**Adjusting biaxial strain in the (001) plane to reach a target density of states near the Fermi level for FeP (Pnma)**

Search over biaxial strain in the (001) plane for FeP (Pnma): the density of states near the Fermi level should come to 0.51 states/eV per atom within 0.01 states/eV per atom. Calculations: PBEsol, the unnamed code. Only the settings -2, -1, 0, +1 and +2 % are open for runs.

Initial setting 0 % gives 0.45 states/eV per atom.

Too low. One run does not show which way to go, so a second run is made at +1 %: 0.48 states/eV per atom.

From a linear estimate, the target lies at about +2.0 %. Running the nearest setting, +2 %: 0.51 states/eV per atom.

This meets the target within the tolerance, and no further runs are needed.